At which strain along [11-20] under uniaxial stress does the density of AlCo3 (P-3m1) come to 7.39 g/cm³, within 0.01 g/cm³? This is determined with EAM in LAMMPS 22 Jul 2025. No settings other than -3, -2, -1 and 0 % were considered in the runs.

At 0 %, the first run yields 7.31 g/cm³. So far the value is too low. -2 % is tried next, since stretching a crystal usually lowers its density. It gives 7.35 g/cm³.

The direction was correct, though the target was not yet reached. At -3 %, further along, 7.39 g/cm³ is obtained. The target of 7.39 g/cm³ is met within the tolerance, and the search is stopped.